The shear strain between [110] and [001] at which the mean nearest-neighbour distance of Pd (fcc) reaches 2.7202 Å, within 0.0020 Å, is determined from PBEsol calculations performed with the unnamed code. The accessible settings were limited to 0, +1.12, +2.25 and +3.38 %, and no intermediate values were considered.

The first run, at 0 %, gives 2.7410 Å. The value from the first run at an extreme setting was found to be too high, which left settings on one side only. +2.25 % was taken next and gave 2.7192 Å. The target of 2.7202 Å is thus met within the tolerance, and no further runs were required. The setting corresponding to exactly 2.7202 Å is estimated by interpolation at roughly +2.15 %.